Among 9 crystals of two elements, we look for a volume per atom of 8.68 Å³. Anything within 0.40 Å³ will do. The volume per atom comes from LDA calculations in the unnamed code, done for one candidate after another. We already know the mean atomic mass for every candidate. Here it is:

| candidate | structure | mean atomic mass (u) |
|---|---|---|
| In2Bi | P6/mmm | 146.21 |
| Mg3Zr | C2/m | 41.03 |
| As2Se | I4_1/amd | 76.27 |
| Rb2O3 | I-43d | 43.79 |
| BN | R3m | 12.41 |
| LaB6 | Pm-3m | 29.11 |
| Ga2O3 | Cmc2_1 | 37.49 |
| SrO | rock salt | 51.81 |
| Ta2N | P-31m | 125.30 |

We can use a trend seen in crystals of two elements. Those with a higher mean atomic mass mostly have a larger volume per atom. Our first calculation is for Ga2O3. It gives 11.70 Å³. Since the value exceeds the target, the next candidate should have a lower mean atomic mass. This is BN, at 12.41 u, which yields 8.65 Å³. This crystal meets the target, 8.68 Å³, and we stop after two runs.